**Selection of a crystal with a target density of states near the Fermi level from crystals that contain platinum**

Calculations with optB88-vdW in CP2K 2026.2 are used to identify which of 11 crystals that contain platinum has a density of states near the Fermi level of 0.719 states/eV per atom, within 0.020 states/eV per atom. The candidates are treated one at a time.

The mean atomic mass of each candidate is already known and is listed below.

```
candidate   structure  mean atomic mass (u)
PdPtTe2S2          Pm                   103
CaPt2P2        I4/mmm                    98
TaPtTe4          P2/m                   148
ZnPt        CsCl type                   130
LuPt3      Cu3Au type                   190
PtMoTe4          P2/m                   134
PdPtGe2        Pmc2_1                   112
TaPtSe4          P2/m                   115
PdPtSiGe       P2_1/m                   101
TaPtS4           P2/m                    84
ScPt        CsCl type                   120
```

In earlier results for crystals that contain platinum, the mean atomic mass and the density of states near the Fermi level mostly rise together: a higher mean atomic mass goes with a higher density of states near the Fermi level. This is used to select candidates. The first crystal calculated is TaPtS4, with the result 0.581 states/eV per atom. As the value falls short of the target, the next candidate is chosen with a higher mean atomic mass. This is PdPtSiGe (101 u), which yields 0.291 states/eV per atom. For PdPtSiGe, the result deviates further from the target, which the rule of thumb does not predict. Factors other than the mean atomic mass evidently contribute, and the search continues. Since the value is too low, a candidate with a higher mean atomic mass follows, namely LuPt3 with 190 u. The calculation gives 0.729 states/eV per atom. Having reached the target after three runs, the search ends with this crystal.